**Finding the biaxial strain in the (001) plane that gives Na3ClO (Pm-3m) a target band gap**

The question is at which biaxial strain in the (001) plane the band gap of Na3ClO (Pm-3m) reaches 1.974 eV, within 0.006 eV. I answered it with LDA calculations in Elk. The crystal structures were relaxed beforehand with r2SCAN, not with the method used for these values. The choice is limited to 0, +0.5, +1 and +1.5 %, so any answer has to be one of those.

Starting at 0 %, the run gives 2.045 eV. Too high on the first try, and that try was already at one end of the range. So the remaining candidates all lie on one side, and the next run uses +0.5 %, giving 2.015 eV.

A straight line through the last two runs reaches the target at about +1.18 %. The nearest available setting is +1 %, which gives 1.986 eV. Moving on in the same direction, to +1.5 %, gives 1.957 eV. So the search finishes without a setting that works. The target 1.974 eV lies between the values for the adjacent settings +1 % and +1.5 %, and neither is within tolerance. +1 % is the nearer of the two at 1.986 eV. Drawing a straight line between them gives an estimate of about +1.21 %.